Target minimum direct gap for ZrO2 (P4_2/nmc): a search over the strain along [001] under uniaxial stress

The aim here is to find the strain along [001] under uniaxial stress that gives ZrO2 (P4_2/nmc) a minimum direct gap of 4.607 eV within 0.020 eV. All calculations were done with r2SCAN in Quantum ESPRESSO 7.5. The structures used here are those obtained from an earlier relaxation with PBEsol. Only -3, -1.5, 0, +1.5 and +3 % can be used as settings.

The first run, at 0 %, gives 4.774 eV.

The first result exceeds the target. To find out which way to go, I made a second run at +1.5 % and obtained 4.799 eV.

That moved the result away from the target, so the next run was on the other side, at −1.5 %. It yields 4.601 eV.

The value is within the tolerance, so the search was complete after three runs.

The following table gives the complete sequence of runs described above.

```
strain (%)  minimum direct gap (eV)
0                             4.774
1.5                           4.799
−1.5                          4.601
```